**MgSe (rock salt): determination of the uniaxial strain along z that yields a target pressure**

For MgSe (rock salt), the uniaxial strain along z is varied until the pressure comes within 0.10 GPa of -0.59 GPa, with each setting calculated in the unnamed plane-wave code at the r2SCAN level. Only the settings -4.03, -1.5, -1.15, +0.42 and +0.85 % are available for runs.

Starting at -1.5 %, the first result is 1.06 GPa. The next setting is -1.15 %, since the value so far is too high and stretching a crystal lowers the pressure in it. The run with -1.15 % returns 0.80 GPa. From a linear estimate based on the last two results, the target is expected near +0.72 %. The closest setting that can be used is +0.85 %, where -0.54 GPa is obtained. This is within the tolerance around the target of -0.59 GPa, and the search is ended after three runs.